## Choosing among crystals that contain strontium to match a set minimum direct gap

Using PBEsol in GPAW 26.7.0, we look through 10 crystals that contain strontium one by one for a minimum direct gap of 0.430 eV, within 0.100 eV. The formation energy of each candidate is already known from earlier calculations and is listed below.

```json
[
  {"candidate": "SrCaO2", "structure": "P-6m2", "formation energy (eV/atom)": -2.778},
  {"candidate": "Ba2SrHf3O9", "structure": "Cmmm", "formation energy (eV/atom)": -3.395},
  {"candidate": "Sr2PdO3", "structure": "Immm", "formation energy (eV/atom)": -2.110},
  {"candidate": "Sr2Zr7O16", "structure": "R-3", "formation energy (eV/atom)": -3.496},
  {"candidate": "SrHfS3", "structure": "P3m1", "formation energy (eV/atom)": -1.650},
  {"candidate": "Cs5Sr2Sb3", "structure": "I4/mmm", "formation energy (eV/atom)": -0.606},
  {"candidate": "Sr2MgB2Se6", "structure": "C2/m", "formation energy (eV/atom)": -0.927},
  {"candidate": "SrTiO3", "structure": "R3m", "formation energy (eV/atom)": -3.235},
  {"candidate": "SrZr2PbO6", "structure": "Fm-3m", "formation energy (eV/atom)": -2.919},
  {"candidate": "SrCl2", "structure": "fluorite", "formation energy (eV/atom)": -2.578}
]
```

Among crystals that contain strontium, a higher formation energy has mostly gone with a smaller minimum direct gap in earlier results. We use this to choose the next candidate.

The search begins with SrHfS3, giving 1.598 eV.

This is above the target, so we move to a crystal with a higher formation energy, namely Sr2MgB2Se6 (−0.927 eV/atom), which gives 1.121 eV.

Since the value is too high, a crystal with a higher formation energy comes next. That is Cs5Sr2Sb3, at −0.606 eV/atom, and it yields 0.380 eV.

The result meets the target of 0.430 eV, so this is the crystal we wanted.